Adjusting thickness of a film with (001) faces to reach a specified mean nearest-neighbour distance in Fe (bcc)

For Fe (bcc), the thickness of a film with (001) faces is varied until the mean nearest-neighbour distance comes to 2.4805 Å, within 0.0005 Å. The calculations use MACE-MPA-0 in MACE. The available settings are 5.7, 9.9, 14.2 and 18.4 Å, and runs at any other setting are not possible.

Starting at 5.7 Å gives 2.4708 Å. The value from the first run, taken at a range limit, is under the target. The search continues on the one open side with 9.9 Å, which gives 2.4727 Å. The change was in the right direction but too small. A run further on, at 14.2 Å, yields 2.4771 Å. The last step went in the right direction but not far enough. The next run, at 18.4 Å, goes further and gives 2.4805 Å. That meets the target of 2.4805 Å. Search complete.

The following table gives all runs in the order in which they were carried out.

<table>
<tr><th>thickness (Å)</th><th>mean nearest-neighbour distance (Å)</th></tr>
<tr><td>5.7</td><td>2.4708</td></tr>
<tr><td>9.9</td><td>2.4727</td></tr>
<tr><td>14.2</td><td>2.4771</td></tr>
<tr><td>18.4</td><td>2.4805</td></tr>
</table>